**Screening crystals of space group R3 for a target band gap**

Task: find which of 11 crystals of space group R3 has a band gap of 0.967 eV, within 0.200 eV. Band gap is calculated one candidate at a time with HSE06@PBE in GPAW. Crystal structures were relaxed beforehand with r2SCAN.

The candidates, with their known mean atomic mass:

```
candidate   mean atomic mass (u)
Si3Sn3N8                   39.46
KLiTa2O6                   50.39
CsHgAs3O6                  59.48
Na2TaNbSe6                 79.37
CsKGeH6O6                  23.11
Ag3SBr                     87.11
Ge7Te6Se                   96.64
Y2AlInO6                   41.56
CsKSnH6O6                  26.18
LuAlGa2S6                  53.38
ZrSi5Ge2C4                 35.41
```

In earlier results for crystals of space group R3, the mean atomic mass and the band gap mostly move in opposite directions. A candidate with a higher mean atomic mass is therefore expected to have a smaller band gap. Candidate one, Y2AlInO6, yields 5.468 eV. The value is too high. Ge7Te6Se, whose mean atomic mass is higher at 96.64 u, gives 0.793 eV. Ge7Te6Se gives 0.793 eV, which meets 0.967 eV. Total: two runs.